## Tuning the volume per atom of NiPt3Si2Ge2 (Pm) by biaxial strain in the (010) plane

The aim is to find the biaxial strain in the (010) plane at which the volume per atom of NiPt3Si2Ge2 (Pm) reaches 15.47 Å³, within 0.01 Å³. This is determined from PBE calculations in VASP 6.6.1. Only the following settings can be computed: -0.8, 0, +0.8 and +1.6 %.

Starting at -0.8 %, the result is 15.28 Å³. The next run uses 0 % and gives 15.37 Å³. It was chosen because the value so far is too low and stretching a crystal usually gives it more volume. The linear estimate from the last two runs is about +0.89 %. The closest setting that can be run is +0.8 %, and it gives 15.47 Å³. This is within the tolerance, and the search ends here.

The table below lists all runs described above in the order they were performed.

```json
[
  {"strain (%)": -0.8, "volume per atom (Å³)": 15.28},
  {"strain (%)": 0, "volume per atom (Å³)": 15.37},
  {"strain (%)": 0.8, "volume per atom (Å³)": 15.47}
]
```